Among 9 crystals of three elements, the aim was to find one with a transverse speed of sound of 3.012 km/s, within 0.090 km/s. Each candidate was calculated separately with PET-OMat-S in UPET 0.3.1.

Earlier calculations had given the volume per atom for each candidate, as shown in the following table.

| candidate | volume per atom (Å³) |
|---|---|
| GaBN2 (P3m1) | 8.806 |
| Al6As5P (Pm) | 23.074 |
| TiCrH (Amm2) | 10.052 |
| TiCrSb2 (P-3m1) | 21.284 |
| ScAl5N6 (P-4m2) | 11.277 |
| PdIrGe2 (Pmc2_1) | 16.270 |
| FeCoB2 (Pmn2_1) | 7.862 |
| MnNi6Pd (P4/mmm) | 11.642 |
| TaNiSi (half-Heusler) | 15.085 |

Among crystals of three elements, a larger volume per atom had mostly come with a lower transverse speed of sound in earlier results, so this trend was followed when picking candidates.

I started with PdIrGe2, which gave 2.327 km/s.

The value was too low. The next candidate therefore had a smaller volume per atom: MnNi6Pd, with 11.642 Å³, which gave 2.992 km/s.

This matched the target of 3.012 km/s, and the search was stopped.